There are 12 candidates, all films that contain tin. The goal is a surface energy of 0.877 J/m², with a tolerance of 0.040 J/m². Calculations use PBE in VASP, one crystal at a time.

The mean nearest-neighbour distance of every candidate is known from earlier calculations. It is listed below.

| candidate | crystal structure | film | mean nearest-neighbour distance (Å) |
|---|---|---|---|
| InAuSn(11-20) | P3m1 | 7.5 Å | 2.7843 |
| GeSn2Te2Se(010) | P2_1/m | 8.7 Å | 2.8079 |
| CsRbSnBr6(110) | F-43m | 11.8 Å | 2.8935 |
| SrSnO3(100) | Pnma | 8.7 Å | 2.1308 |
| SrSnSe2(11-20) | R-3m | 4.4 Å | 2.7907 |
| CuAg2Sn(100) | Pmmn | 4.7 Å | 2.8144 |
| CuAuSn2(10-10) | P-3m1 | 3.7 Å | 2.6616 |
| SnPb4Te4Se(100) | Imm2 | 6.9 Å | 3.1235 |
| Sr2ZrSnO6(100) | I4/m | 11.6 Å | 2.1446 |
| SiSnC2(11-20) | P3m1 | 6.7 Å | 1.9381 |
| CdSnO3(100) | C2/m | 5.8 Å | 2.1223 |
| Sn3N4(0001) | P6_3/m | 3.5 Å | 2.0373 |

The choice is guided by earlier results for films that contain tin. There, a larger mean nearest-neighbour distance usually means a lower surface energy. Candidate one is SiSnC2(11-20). Result: 1.583 J/m². The value lies above the target. A candidate with a larger mean nearest-neighbour distance is needed. CuAuSn2(10-10), at 2.6616 Å, gives 0.510 J/m². Too low. Sr2ZrSnO6(100), with a smaller mean nearest-neighbour distance of 2.1446 Å, comes next. It yields 1.049 J/m². The target of 0.877 J/m² was not reached. The results point to a mean nearest-neighbour distance between 2.1446 Å and 2.6616 Å for the wanted crystal. This follows from the rule that guided the search. No untried candidate has a mean nearest-neighbour distance in that window. The best result was 1.049 J/m², for Sr2ZrSnO6(100).